## Finding the share of Se replaced by Te that gives MgZnSe2 (P3m1) a set mean nearest-neighbour distance

The task: find the share of Se replaced by Te that gives MgZnSe2 (P3m1) a mean nearest-neighbour distance of 2.4831 Å, within 0.0070 Å. We calculate with PET-OMat-S+D3(BJ) in UPET. We can run the calculation only at 0, 12.5, 62.5, 87.5 and 100 %.

We begin with 12.5 %. This gives 2.5065 Å. The value is too high. One run does not show which way to go, so we try 62.5 %. It gives 2.5759 Å. This moves away from the target. So the next run uses 0 %, in the opposite direction. It yields 2.4878 Å. That is close enough to 2.4831 Å, and we stop here after three runs.